**Screening crystals that contain lithium for a target Young's modulus**

This search looks among 11 crystals that contain lithium for one with a Young's modulus of 81.90 GPa, within 3.00 GPa. Candidates are calculated one by one with PET-MAD-S 1.6 in UPET 0.3.1.

Earlier calculations report the volume per atom for all candidates. The values are collected in the following table.

\begin{tabular}{lrr}
\hline
candidate & structure & volume per atom (Å³) \\
\hline
LiIn2Rh & Heusler & 16.8 \\
LiZnAlF6 & P312 & 9.9 \\
Na3LiI4 & R-3m & 31.5 \\
Li3SI & R3 & 21.2 \\
Li2Al3Ag3 & Pmmm & 15.8 \\
KLi2BN2 & I4/mmm & 11.6 \\
LiHg & CsCl type & 17.9 \\
LiScS2 & P-6m2 & 20.9 \\
Li2AlAg & F-43m & 15.5 \\
Li3Hg & Fm-3m & 17.1 \\
Cs2LiGaH6 & P-3m1 & 16.3 \\
\hline
\end{tabular}

We choose candidates using a trend in earlier results for crystals that contain lithium. In these, the Young's modulus is mostly lower when the volume per atom is larger.

We start with Li3Hg, which gives 19.54 GPa. The result is below the target. The next choice is LiZnAlF6, with a smaller volume per atom of 9.9 Å³. It gives 128.16 GPa. A straight line through the last two results puts the target at a volume per atom of about 13.0 Å³. Of the candidates left, KLi2BN2 comes nearest, with 11.6 Å³. It gives 82.09 GPa. This crystal meets the target. The search took three runs.